**The mean nearest-neighbour distance across crystals of space group Pm and the search for a chosen value**

This section seeks, among 8 crystals of space group Pm, a crystal whose mean nearest-neighbour distance equals 2.53 Å to within 0.03 Å, with each candidate calculated in turn using PET-OMat-S as implemented in UPET 0.3.1. Already known for each candidate is the mean atomic mass, which the following table lists.

| candidate | mean atomic mass (u) |
|---|---|
| AlGa2N3 | 34.74 |
| InB3Sb2P2 | 56.59 |
| Ni2Ru2SiGe3 | 70.69 |
| In2AsP | 83.88 |
| Cd2Pb2Se3S | 113.52 |
| CuAg4PdSn2 | 104.86 |
| Ag3Au2PdSn2 | 132.67 |
| HfTiSiGe | 81.77 |

For crystals of space group Pm, earlier results indicate that a higher mean atomic mass mostly comes with a larger mean nearest-neighbour distance. This relation is used to direct the search.

Starting with In2AsP, the calculation gives a mean nearest-neighbour distance of 2.61 Å. Because the value exceeds the target, Ni2Ru2SiGe3 is tried next, since its mean atomic mass of 70.69 u is lower. It returns 2.40 Å. A straight line through the last two results puts the target at a mean atomic mass of about 78.86 u. Among the remaining candidates, HfTiSiGe comes nearest, with 81.77 u, and it gives 2.58 Å. Across the three runs carried out, no crystal met the requirement. The guiding rule and the values already obtained indicate that the desired mean atomic mass should lie between 70.69 u and 81.77 u, and because none of the untried candidates falls inside these bounds, the search was brought to an end. The nearest value was found for HfTiSiGe, namely 2.58 Å.